## Finding the biaxial strain in the (100) plane that gives Na5NiSO2 (P4/mmm) a target density

At which biaxial strain in the (100) plane does Na5NiSO2 (P4/mmm) attain a density of 2.324 g/cm³, within 0.007 g/cm³? PBEsol calculations in VASP 6.6.1 address this. Runs are available at -2, -1, 0, +1 and +2 % and at no intermediate values.

A first calculation at 0 % returns 2.380 g/cm³. The value so far is too high. Since stretching a crystal usually lowers its density, the next run uses +1 % and gives 2.343 g/cm³.

Since the previous step did not go far enough, +2 % is tried and returns 2.307 g/cm³. No setting meets the tolerance. The target of 2.324 g/cm³ lies between the results for the neighbouring settings +1 % and +2 %, yet neither is close enough. The closest is +2 %, with 2.307 g/cm³. A straight line between the two results reaches the target at about +1.5 %.